# Search for the share of Ir replaced by Rh at which AlIr (CsCl type) reaches a set volume per atom

Aim: the share of Ir replaced by Rh that brings the volume per atom of AlIr (CsCl type) to 13.225 Å³, within 0.010 Å³. Method: PET-OMAD-S in UPET 0.3.1. My calculations are restricted to the settings 0, 25, 50, 75 and 100 %, so I cannot evaluate any value in between.

My first calculation is at 75 %, with a result of 13.165 Å³. The value is too low, but I do not yet know the direction. At 25 %, I obtain 13.294 Å³.

A straight line through the last two runs reaches the target at about 52 %. The nearest available setting is 50 %, which gives 13.232 Å³. The result lies within the tolerance. I end the search after three runs.